Finding a crystal of a chosen elastic constant C33 among crystals of space group P-6m2

A search is made among 10 crystals of space group P-6m2 for an elastic constant C33 of 81.1 GPa, within 20.0 GPa. One candidate at a time is calculated, with PET-OMat-S in UPET 0.3.1. Values of volume per atom from earlier calculations are given for each candidate in the table below.

| candidate | volume per atom (Å³) |
|---|---|
| ZrHfInC | 18.1 |
| CdNi2Cu2Ge | 13.4 |
| Hf2W2CN3 | 11.2 |
| Ti6GaPb | 17.6 |
| TaW4N5 | 10.5 |
| W3MoN4 | 10.3 |
| MgCo6Si3Ge3 | 12.5 |
| NiCu11 | 11.7 |
| Ca3Te2Se | 31.0 |
| Cr2BiSb | 21.8 |

Previous results for crystals of space group P-6m2 indicate that a larger volume per atom mostly comes with a lower elastic constant C33. Candidates were chosen with this in mind.

First candidate: MgCo6Si3Ge3. Result: 415.3 GPa.

To bring the result down, Cr2BiSb is calculated next, with a larger volume per atom of 21.8 Å³. It gives 91.6 GPa.

The target of 81.1 GPa is met by this crystal. The search is complete after two runs.